### Determination of the biaxial strain in the (0001) plane that gives MnTe (NiAs type) the required net spin moment per atom

The biaxial strain in the (0001) plane is varied until the net spin moment per atom of MnTe (NiAs type) equals 1.20 μB to within 0.01 μB. Each run is a calculation with PBE in Quantum ESPRESSO. Prior to these calculations, all structures were relaxed with LDA. Runs can be carried out at -1.2, 0, +1.2 and +2.4 % only.

Starting at 0 %, the value obtained is 1.02 μB. As the value is too low and its dependence on the setting is not yet known, the next run is made at +2.4 %, with the result 1.20 μB. As this lies within the tolerance, the search terminates here.